One of 9 films with (10-11) faces is wanted with a net spin moment per atom of 0.768 μB, within 0.030 μB. Candidates are calculated one at a time with PBEsol, using GPAW. For every candidate, the density of states near the Fermi level is known from previous calculations, as the following table shows.

| candidate | crystal structure | film | DOS within 0.2 eV of the Fermi level (states/eV per atom) |
|---|---|---|---|
| MnAl2B6(10-11) | – | 12 Å, Mn at the surface | 0.3 |
| InFe4Sn3(10-11) | – | 8 Å, In at the surface | 1.0 |
| Co6Ir(10-11) | R-3 | 12.5 Å | 1.4 |
| Fe4Sn3Pb(10-11) | – | 8 Å, Pb at the surface | 0.9 |
| Fe4GeSn3(10-11) | – | 8 Å, Ge at the surface | 0.9 |
| FeSn(10-11) | – | 8 Å, Sn at the surface | 0.9 |
| Fe2O3(10-11) | R-3c | 7.8 Å | 0.6 |
| Fe2Ni(10-11) | CdI2 type | 7.9 Å | 1.2 |
| HfFe6Ge6(10-11) | P6/mmm | 3.8 Å | 0.9 |

For films with (10-11) faces, previous calculations show that those with a higher density of states near the Fermi level usually also have a larger net spin moment per atom, and the search makes use of this trend. The calculation begins with Co6Ir(10-11) and returns 1.474 μB. That is too high, so the next candidate should have a lower density of states near the Fermi level: Fe4Sn3Pb(10-11), with 0.9 states/eV per atom. It gives 1.054 μB. On a linear estimate from the last two results, the target lies at a density of states near the Fermi level near 0.6 states/eV per atom. Fe2O3(10-11), with 0.6 states/eV per atom, is the closest of the remaining crystals and gives 0.793 μB. This is within the tolerance of the target value, so this crystal is the answer.